# Identification of a crystal with a prescribed isotopically pure lattice thermal conductivity at 300 K among crystals of three elements

Which of 15 crystals of three elements has an isotopically pure lattice thermal conductivity at 300 K of 27 W/(m K), within 2 W/(m K), is examined here with PET-OMat-S in UPET, the isotopically pure lattice thermal conductivity at 300 K being calculated for one candidate at a time.

Known values of the mean atomic mass for the candidates are collected in the following table.

| candidate | structure | mean atomic mass (u) |
|---|---|---|
| ZrHf3Se8 | P2/m | 105 |
| Ga2PN | Pmc2_1 | 46 |
| GaIn3P4 | P3m1 | 67 |
| Ba2PI | R-3m | 108 |
| BiVO4 | I4_1/amd | 54 |
| CdSiP2 | I-42d | 51 |
| Al2SbP | P-4m2 | 52 |
| Al2In3As5 | I-4m2 | 77 |
| KNaTe | P4/nmm | 63 |
| SiGeO4 | P-42_1m | 27 |
| Ag2SnTe3 | Cmc2_1 | 120 |
| MgGeN2 | I-42d | 31 |
| LiScS2 | R-3m | 29 |
| LuNiSb | half-Heusler | 118 |
| In3AsP2 | I-4m2 | 80 |

For crystals of three elements, it is known from earlier results that the isotopically pure lattice thermal conductivity at 300 K is mostly lower where the mean atomic mass is higher. This relation served as a guide in the search.

The search is begun with ZrHf3Se8, giving 2 W/(m K).

To raise the result, a crystal with a lower mean atomic mass is selected: KNaTe (63 u). Its calculation yields 1 W/(m K).

The value for KNaTe does not follow the rule of thumb and lies further from the target. Other factors besides the mean atomic mass must therefore play a role, and the search goes on. To raise the result, a crystal with a lower mean atomic mass is selected: SiGeO4 (27 u). Its calculation yields 27 W/(m K).

The target of 27 W/(m K) is reached within the tolerance, and the search was completed after three runs with this crystal.